## Finding the biaxial strain in the (11-20) plane at which CdSe (wurtzite) reaches a target in-plane stress

To find the biaxial strain in the (11-20) plane that brings the in-plane stress of CdSe (wurtzite) to -1.0 GPa (tolerance 0.1 GPa), we ran a series of PBE calculations in the unnamed plane-wave code. Only the settings -1.6, -0.8, +0.8 and +1.6 % are accessible in the present set of runs.

The first run, at -0.8 %, gives -0.5 GPa.

At this stage the result was too high. It is known that more stretching needs more tensile stress, so -1.6 % was chosen next, giving -1.0 GPa. Since this result is within the tolerance, no further runs were needed. In total, the search took two runs.